Calculations with HSE06 in VASP 6.6.1 were made, one candidate at a time, to find which of 11 crystals of four elements reached a minimum direct gap of 1.094 eV, within 0.200 eV. The crystal structures had been relaxed with PBEsol before these calculations were made. The mean atomic mass of each candidate was already known and is listed in the following table.

| candidate | structure | mean atomic mass (u) |
|---|---|---|
| ZnCd3Se2S2 | Cm | 78.1 |
| Sc2AlBN4 | P4/mmm | 23.0 |
| Mg2Cd2HgS5 | R3m | 63.4 |
| In3AgSb2Te2 | P-4m2 | 118.9 |
| AlBPN | P3m1 | 20.7 |
| Al3GaB2N6 | P1 | 21.4 |
| KCuH2O2 | Pm | 22.8 |
| Y2ZrPbO6 | R32 | 57.2 |
| ZrHf2TiS8 | I-42m | 62.7 |
| LiSbSeO | R3m | 55.9 |
| Mg4SiGeO8 | P3m1 | 23.3 |

For crystals of four elements, a higher mean atomic mass had mostly coincided with a smaller minimum direct gap in earlier results, so candidates were selected with this in mind.

For the first candidate, Mg4SiGeO8, the calculation gave a minimum direct gap of 5.824 eV. To bring the value down, the search moved to a higher mean atomic mass: In3AgSb2Te2, with 118.9 u, gave 0.496 eV. Since the result was too low, the next candidate was chosen with a lower mean atomic mass. This was ZnCd3Se2S2 (78.1 u), which gave 2.045 eV. The search ended without a match. Based on the results and the rule that guided the search, the wanted crystal should have had a mean atomic mass between 78.1 u and 118.9 u, but none of the untried candidates fell in that range. The closest result was that of In3AgSb2Te2, at 0.496 eV.